The task is to find which of 12 crystals of space group P3m1 has a net spin moment per atom of 0.5 μB, within 0.1 μB. Single-candidate runs with PBEsol in the unnamed code are used.

For each candidate, the mean nearest-neighbour distance from earlier calculations is as follows.

```
candidate    mean nearest-neighbour distance (Å)
ZnCuO2                                     1.941
Mn3PtRu2Sb3                                2.587
Zn5CuO6                                    1.958
Sr3ZrRuSnO9                                2.151
VFe2N3                                     1.825
ZnCd2CuO4                                  2.034
NbCo2Cu                                    2.481
FeCo3Si2                                   2.331
FeCoRuGe                                   2.449
CoRu                                       2.497
NiCuAg                                     2.519
Fe3Co10Pd                                  2.446
```

The selection uses a trend seen in earlier results for crystals of space group P3m1: a larger mean nearest-neighbour distance mostly comes with a larger net spin moment per atom.

The search begins with ZnCuO2, for which the calculated net spin moment per atom is 0.0 μB.

Below target, so the next choice is Sr3ZrRuSnO9, with a larger mean nearest-neighbour distance of 2.151 Å. It yields 0.1 μB.

Too low. Moving to a larger mean nearest-neighbour distance, FeCo3Si2 (2.331 Å) is calculated next and gives 0.6 μB.

This is within the tolerance of the target, so this crystal is the one sought.